The target is a band gap of 2.675 eV, within 0.100 eV, among 9 crystals of space group I-4m2. Each candidate is calculated separately with r2SCAN in GPAW. Earlier calculations supply the following values of volume per atom:

```
candidate	volume per atom (Å³)
NaLiPtH4	11.29
MgGaIn2	22.15
Hg3Te2Se	33.54
LaNbSi2O8	11.92
AlIn2SbAs2	28.41
MgZn2O3	11.79
Zn3Te2Se	26.35
Cd3Te2Se	32.79
GeSb2S4	22.95
```

For crystals of space group I-4m2, earlier results link a larger volume per atom to lower values of band gap in most cases, which guides the choice of candidate.

1. Calculated first, Hg3Te2Se gives 0.000 eV.
2. The value is too low, so LaNbSi2O8 is tried next for its smaller volume per atom of 11.92 Å³. It gives 2.682 eV.

That meets the target of 2.675 eV, and the search stops after two runs.